Candidates come from a set of 13 crystals that contain oxygen, and MACE-MPA-0 calculations in MACE give the shear modulus of each in turn until one reaches 16 GPa, within 3 GPa. For each candidate, earlier calculations supply the volume per atom, shown in the table that follows.

```
candidate,structure,volume per atom (Å³)
Ba3CaAs2O,P4/mmm,36.8
YAl2Cu3O6,C2/m,11.9
ZnAlGa3CdO8,R3m,11.1
RbCa4AsO3,P-6m2,25.0
Mg3CdO4,P3m1,13.3
Mg2ZnSnO4,P4/mmm,11.8
Cd2SiGeO6,P2_1/c,10.1
Nd2AlGaO6,R-3,11.3
SiGeSn2O8,I-4,10.4
ZnSnO3,R-3,11.9
La4Al3GaO12,R-3,11.4
AuSbO2,R-3m,17.7
MgScGaO4,R3m,11.6
```

The search draws on earlier results for crystals that contain oxygen, which show that a larger volume per atom mostly comes with a lower shear modulus.

First, we calculate Cd2SiGeO6 and obtain 104 GPa. Since the value is too high, the next choice is Ba3CaAs2O, with a larger volume per atom of 36.8 Å³. The calculation returns 11 GPa. To bring the result up toward the target, we choose a smaller volume per atom: AuSbO2 with 17.7 Å³, giving 15 GPa. This crystal is the one the search looks for, so the search ends here.